Tuning the in-plane stress of ScCo4Si (P-6m2) by biaxial strain in the (0001) plane

The question is which biaxial strain in the (0001) plane gives ScCo4Si (P-6m2) an in-plane stress of −3.2 GPa, allowing a deviation of 0.6 GPa. I answer it with UPET, at the PET-OMat-S level. The available settings are limited to -2.4, -1.2, +1.2 and +2.4 %. No other settings can be run.

I start at +1.2 % and obtain 2.7 GPa.
Because more stretching needs more tensile stress, a value that is too high tells me which side to search. I choose −2.4 % and obtain −6.6 GPa.
A straight line through the last two runs reaches the target at about −1.1 %. The nearest setting available is −1.2 %, which gives −3.2 GPa.
With this value inside the tolerance, the search is complete after three runs.